The task is to find the biaxial strain in the (001) plane that puts the density of Hf2CdAg (P4mm) at 11.898 g/cm³, with a tolerance of 0.020 g/cm³. We calculate with PBEsol, using SIESTA 5.4.2. The available settings are -1.5, 0, +1.5 and +3 %. There are no runs at any other setting.

The first run is at +3 % and gives 11.849 g/cm³. Current value: too low. The physics says that stretching a crystal usually lowers its density, so the next setting is 0 %, and it yields 12.037 g/cm³.

Since the target lies between the values at 0 % and +3 %, we pick +1.5 % from that range. Result: 11.940 g/cm³. So the target of 11.898 g/cm³ is bracketed by the neighbours +1.5 % and +3 %, yet both fall outside the tolerance. That ends the search with no setting found. +1.5 % is closest, giving 11.940 g/cm³. On a straight line between the two, the target would sit at about +2.2 %.